Identification of a crystal with a specified bulk modulus among crystals that contain sodium

The objective was a bulk modulus of 187.38 GPa, within 6.00 GPa, from one of 16 crystals that contain sodium. Candidates were calculated one after another in MACE 0.3.16 with MACE-MPA-0.

Previously calculated formation energies of the candidates are listed below.

```
candidate            formation energy (eV/atom)
CsRbNa4B2O6 (Pmm2)                       −2.066
NaGaSiGeO6 (C2)                          −2.260
NaLaSn2O6 (P4/mmm)                       −2.235
NaLi2TlTe3 (P4/mmm)                      −0.556
NaLiFe2As2 (P4mm)                        −0.344
Na2Li2TaNb3O12 (R3)                      −2.657
NaAlH4 (I-4m2)                           −0.140
NaCu3SO (R3m)                            −0.546
NaLiNbO2 (P3m1)                          −1.748
Na3LiI4 (P-43m)                          −1.350
NaLaO2 (I4_1/amd)                        −2.832
Na2TaNbO6 (P4/mmm)                       −2.677
BaNa3Sr2P3 (Amm2)                        −0.803
Rb2NaTi2AgO6 (C2)                        −2.333
NaAl2Ag3B2S8 (C2)                        −0.594
NaLaNb2O6 (P4/mmm)                       −2.777
```

For crystals that contain sodium, earlier results indicated that the bulk modulus was mostly lower where the formation energy was higher. The search made use of this.

The initial candidate, NaLiNbO2, yielded a bulk modulus of 78.74 GPa. With the result too low, the search moved to a lower formation energy: NaLaNb2O6 (−2.777 eV/atom), which gave 186.19 GPa. This crystal fulfilled the target, 187.38 GPa, and the search ended after two runs.